This search looks for a transverse speed of sound of 4.72 km/s, within 0.08 km/s, among 8 crystals that contain chromium. Each candidate is calculated in turn with PBEsol in SIESTA 5.4.2. Each candidate is listed with its known mean atomic mass.

| candidate | structure | mean atomic mass (u) |
|---|---|---|
| TaCr | Cmmm | 116.47 |
| TiCr3N4 | Pm-3m | 32.49 |
| HfCrMo2 | P2/m | 105.60 |
| TiCrH | Amm2 | 33.62 |
| CrN | rock salt | 33.00 |
| VCr | CsCl type | 51.47 |
| CsCrS2 | R-3m | 62.26 |
| KCrS2 | R-3m | 38.80 |

In earlier results for crystals that contain chromium, a higher mean atomic mass usually accompanies a lower transverse speed of sound. Candidates are chosen with this in mind.

We start with TiCr3N4, which gives 5.14 km/s. The result is too high. We therefore pick a crystal with a higher mean atomic mass: KCrS2, at 38.80 u. It gives 3.43 km/s. We draw a straight line through the last two results. It places the target near a mean atomic mass of 34.04 u. The nearest remaining candidate, TiCrH at 33.62 u, gives 3.61 km/s. The result undershoots. A lower mean atomic mass should help, so we take CrN (33.00 u). It returns 3.75 km/s. A total of four runs did not yield the wanted crystal. The search rule, together with these results, points to a mean atomic mass between 32.49 u and 33.00 u. None of the untried candidates has a mean atomic mass within these bounds. The result closest to the target was that of TiCr3N4, at 5.14 km/s.